### Biaxial strain in the (0001) plane required for a target in-plane stress of Pd2TeSe (P-6m2)

Calculations with PBE in VASP determine the biaxial strain in the (0001) plane at which the in-plane stress of Pd2TeSe (P-6m2) comes to −1.98 GPa, within 0.30 GPa. The choice of setting is restricted to -2, -1, +1 and +2 %.

Starting at +1 % gives 1.49 GPa.

The value so far is too high. Since more stretching needs more tensile stress, the next setting is −1 %, which gives −1.39 GPa.

The change went the right way but not far enough. At −2 %, further on, the result is −2.69 GPa.

Between the neighbouring settings −2 % and −1 %, the results pass the target −1.98 GPa without either coming within the tolerance. Setting −1 % comes closest, with −1.39 GPa. By linear interpolation the target would be reached at about −1.5 %.

The following table collects each run described, in chronological order.

| strain (%) | in-plane stress (GPa) |
|---|---|
| 1 | 1.49 |
| −1 | −1.39 |
| −2 | −2.69 |